For PtS (P4_2/mmc), the elastic constant C33 should come to 353.97 GPa, within 5.00 GPa. Calculations with PBEsol in Quantum ESPRESSO 7.5 determine the pressure needed. Calculations are available only at the following settings: 0, 3, 6 and 12 GPa.

A first calculation at 0 GPa yields 327.63 GPa. The opening run took the outermost setting and fell short of the target. This leaves a single direction open. Moving to 6 GPa gives 375.78 GPa. From the last two runs, a linear estimate gives about 3.3 GPa. The closest available setting, 3 GPa, yields 351.82 GPa. The search is complete, since the result now meets the target of 353.97 GPa within the tolerance. It used three runs.

For reference, the runs are repeated below in the sequence in which they were performed.

```json
[
  {"pressure (GPa)": 0, "C33 (GPa)": 327.63},
  {"pressure (GPa)": 6, "C33 (GPa)": 375.78},
  {"pressure (GPa)": 3, "C33 (GPa)": 351.82}
]
```